# Screening of crystals of space group R3m for a prescribed maximum lasting d-shell moment

The question is which of 10 crystals of space group R3m has a maximum lasting d-shell moment equal to 0.287 μB to within 0.020 μB. Candidates are calculated one after another with PBEsol+DMFT, using w2dynamics. Atomic positions and cell parameters were taken from a preceding r2SCAN+D3(BJ) relaxation. The calculations assume a paramagnet at 600 K.

Table: maximum instantaneous d-shell moment of each candidate, taken from earlier calculations.

| candidate | max. instantaneous moment of a d shell (μB) |
|---|---|
| NbS2 | 1.7 |
| VSe2 | 1.9 |
| NbTe2 | 1.8 |
| NbSe2 | 1.7 |
| MoSeS | 1.7 |
| TiSe2 | 1.5 |
| MoSe2 | 1.8 |
| NbO2 | 1.5 |
| TiS2 | 1.5 |
| NbVSe4 | 1.9 |

In earlier results for crystals of space group R3m, crystals with a larger maximum instantaneous d-shell moment mostly also had a larger maximum lasting d-shell moment, and this is used to direct the search.

1. The search begins with TiSe2, which gives 0.077 μB.
2. Since the value falls short of the target, the search moves to a larger maximum instantaneous d-shell moment. NbSe2, at 1.7 μB, gives 0.289 μB.

The search is complete: the crystal sought has been identified after two runs.